One at a time, 9 crystals that contain niobium are examined with PBEsol in the unnamed code to find a crystal whose bulk modulus comes to 307 GPa, within 5 GPa.

Each candidate's volume per atom is known from earlier work of this kind and is shown in the following table.

| candidate | structure | volume per atom (Å³) |
|---|---|---|
| TiNbCN | P4/mmm | 10.232 |
| NbPbO3 | cubic perovskite | 13.176 |
| Sc2NbSbO8 | Cm | 13.643 |
| TaNbN | P3m1 | 13.317 |
| Nb2WCN2 | Amm2 | 10.598 |
| NbVBC | R3m | 10.330 |
| Nb2AlN | P6_3/mmc | 13.737 |
| TaNbV2C4 | P4/mmm | 10.007 |
| Zr2TiNbN4 | P4/mmm | 10.914 |

Previous results for crystals that contain niobium reveal that the volume per atom and the bulk modulus tend to move in opposite directions, those with a larger volume per atom mostly having a lower bulk modulus. This helps to narrow the search.

For NbPbO3, the first crystal examined, the result is 196 GPa. Since the value is too low, the next candidate should have a smaller volume per atom. NbVBC, with 10.330 Å³, gives 278 GPa. The last result lies below the target, which points to a crystal with a smaller volume per atom. TaNbV2C4, at 10.007 Å³, produces 322 GPa. Linear estimation gives a volume per atom of about 10.117 Å³ for the target. Among the candidates left, TiNbCN lies nearest at 10.232 Å³, and its result is 308 GPa. This crystal fulfils the requirement, and no further candidates need to be examined.